# Selecting from crystals that contain phosphorus by density

This record asks which of 12 crystals that contain phosphorus has a density of 4.66 g/cm³, to within 0.10 g/cm³. The density is calculated for one candidate at a time with revTPSS in VASP 6.6.1. The table below gives the known mean atomic mass for every candidate.

```
candidate     structure  mean atomic mass (u)
Ga2SbP             P3m1                  73.0
Al3In2As3P2        Imm2                  59.7
In4BiSbP2          Pmm2                 106.5
In2AsP            P-4m2                  83.9
Al2AsP              R3m                  40.0
K4ZnP2             R-3m                  40.5
Ga6In2SbAsP6         P1                  64.4
AlP                R-3m                  29.0
Al3AsP2            P3m1                  36.3
InP            wurtzite                  72.9
In2SbP            P-4m2                  95.6
Ti2PI             P-6m2                  63.4
```

Among crystals that contain phosphorus, a higher mean atomic mass has mostly gone with a higher density in earlier results. The search used this as a guide. The search begins with Al3AsP2, whose density comes out at 2.82 g/cm³. With the result too low, the next choice is Ga2SbP, which has a higher mean atomic mass (73.0 u). The calculation gives 4.98 g/cm³. Draw a straight line through the last two results. It reaches the target near a mean atomic mass of 67.6 u. The closest remaining candidate is Ga6In2SbAsP6 (64.4 u), and it gives 4.67 g/cm³. This crystal meets the target within the tolerance, and the search finished after three runs.